You wanted to know at which biaxial strain in the (0001) plane TiNiO3 (R3c) has a volume per atom of 10.441 Å³, to within 0.020 Å³. I ran PBE in VASP at several settings to find out. Keep in mind that the calculations can only be done at -2, -1, 0, +1 and +2 %.

Starting at +1 %, the calculation gave 10.322 Å³.

With the current value too low, and given that stretching a crystal usually gives it more volume, the sensible next step was +2 %. It produced 10.431 Å³. With that, the target of 10.441 Å³ is met within the tolerance, and the search is done.